Of 10 sheets that contain chromium, which reaches an ionisation energy of 5.34 eV (tolerance 0.05 eV)? Each candidate is calculated in turn with PBE in VASP. Band gap of each candidate, from earlier calculations:

```
candidate   band gap (eV)
CrI2Cl              1.240
CrIO                0.231
CrGaBr6             1.688
CrBr3               1.542
CrFeBr6             0.539
CrI3                1.296
Cr2SiGeSe6          0.924
CrMoGe2Se6          0.163
CrBrO               0.552
CrAlBr6             1.735
```

The choice of candidate relies on earlier results for sheets that contain chromium, in which a larger band gap mostly came with a higher ionisation energy.

Run 1: CrI2Cl. Result 5.89 eV. The result is too high. The next candidate is CrBrO, with a smaller band gap of 0.552 eV. It gives 5.36 eV. The target was 5.34 eV, and this crystal meets it. Search stopped after two runs.